Adjusting the lattice parameter c of NbN (wurtzite) by varying the pressure

For NbN (wurtzite), the pressure is to be found at which the lattice parameter c comes to 5.965 Å ± 0.001 Å. Each setting is calculated with PBEsol in Quantum ESPRESSO 7.5. The possible settings for a run are limited to 0, 3, 6 and 9 GPa, so the answer has to be found among these values.

The first run, at 0 GPa, gives 5.970 Å. The value so far is too high. Since pressure usually shortens the lattice parameters, the next run moves to 6 GPa, which gives 5.959 Å.

From the last two results a linear estimate of 2.7 GPa follows. The nearest available setting to this is 3 GPa, which gives 5.964 Å. The deviation from the target is now within the tolerance. The search therefore ends after three runs.